The mean nearest-neighbour distance of Cd3Pt3Sn2 (Pm) is calculated at several values of biaxial strain in the (001) plane with PBEsol in VASP, until it reaches 2.706 Å to within 0.001 Å. The settings open to calculation are limited to -3, -2, -1 and 0 %.

The initial calculation, at 0 %, returns 2.712 Å. At this stage the result is too high. It is known that stretching a crystal usually moves its atoms apart, so the search moved to −2 %, which gave 2.699 Å. On a linear estimate from the two latest runs, the target lies near −0.9 %. The nearest setting is −1 %, giving 2.706 Å. The target is met at −1 %, where the value is 2.706 Å. The search took three runs.